Finding the strain along [0001] under uniaxial stress that gives Zn2Cd2SeS3 (R3m) a target mean nearest-neighbour distance

Which strain along [0001] under uniaxial stress brings the mean nearest-neighbour distance of Zn2Cd2SeS3 (R3m) to 2.4213 Å, give or take 0.0010 Å? The answer comes from r2SCAN calculations in VASP 6.6.1. The data set covers -1.5, 0, +1.5 and +3 % and no intermediate settings.

A first calculation at 0 % yields 2.4295 Å.
It is known that stretching a crystal usually moves its atoms apart. With the current value too high, the next setting is −1.5 %, and it gives 2.4217 Å.
That result is close enough to 2.4213 Å, and the search stops after two runs.